## Solving for the strain along [100] under uniaxial stress at which Ga2InP3 (Cm) reaches a target volume per atom

The strain along [100] under uniaxial stress is varied for Ga2InP3 (Cm). The aim is a volume per atom of 22.08 Å³, with a tolerance of 0.01 Å³. UPET computes each run with PET-MAD-S 1.6. The search is limited to the settings 0, +0.75, +1.5 and +2.25 %.

First run: at 0 %, the value is 22.00 Å³. The value so far is too low. We know that stretching a crystal usually gives it more volume. The next setting is therefore +0.75 %. It gives 22.08 Å³. This is close enough. The search is complete after two runs.